**A set volume per atom sought among crystals of space group Pmma that contain tungsten**

Calculations with PBEsol in VASP were run on 12 crystals of space group Pmma that contain tungsten, one at a time, to find one whose volume per atom reached 11.618 Å³ within 0.200 Å³. Candidates, with their mean atomic mass already known:

| candidate | mean atomic mass (u) |
|---|---|
| NbWCN | 75.69 |
| NbWCO | 76.19 |
| Nb3W | 115.64 |
| NbWPC | 79.93 |
| RuW | 142.45 |
| Re3W | 185.62 |
| RhW | 143.38 |
| TiCo4W | 77.91 |
| NiW | 121.27 |
| VWB4 | 46.34 |
| CoW | 121.39 |
| WGeO5 | 48.07 |

Guide for the choice: in earlier results for crystals of space group Pmma that contain tungsten, those with a higher mean atomic mass mostly also had a larger volume per atom.

Started with VWB4, which gave 8.226 Å³. Below target, so the search went to Nb3W, whose mean atomic mass of 115.64 u is higher. Result: 16.940 Å³. The last two results, joined by a straight line, placed the target near a mean atomic mass of 73.32 u. The nearest candidate left, NbWCN at 75.69 u, was run next and gave 10.328 Å³. Linear estimate from the last two results: target at a mean atomic mass of about 83.48 u. Closest remaining candidate was NbWPC (79.93 u). Result: 12.902 Å³. The last result was above the target. Next was NbWCO, chosen for its lower mean atomic mass of 76.19 u, and it gave 10.891 Å³. To bring the value up toward the target, a higher mean atomic mass was tried: TiCo4W, at 77.91 u, which gave 11.665 Å³. That matched the target of 11.618 Å³ within the tolerance, and the search among crystals stopped here.